Calculations with r2SCAN in VASP 6.6.1 are used to determine the thickness of a film with (100) faces at which the ionisation energy of TiO2 (P4_2/mnm) equals 8.382 eV, within 0.020 eV. The geometries were taken from an earlier relaxation carried out with PBEsol. The settings at which a calculation may be performed are restricted to 4.6, 6.9, 9.2 and 11.5 Å.

A first run is made at 6.9 Å, and a value of 8.196 eV is obtained. A value below the target is obtained, and a second point is needed to see the trend. At 11.5 Å, the result is 8.023 eV.

A step in the opposite direction is required, and so 4.6 Å is chosen. It yields 8.387 eV. This is within the tolerance, and the search is ended.

A summary of all runs is given in the following table, arranged in the order in which they were made.

| thickness (Å) | ionisation energy (eV) |
|---|---|
| 6.9 | 8.196 |
| 11.5 | 8.023 |
| 4.6 | 8.387 |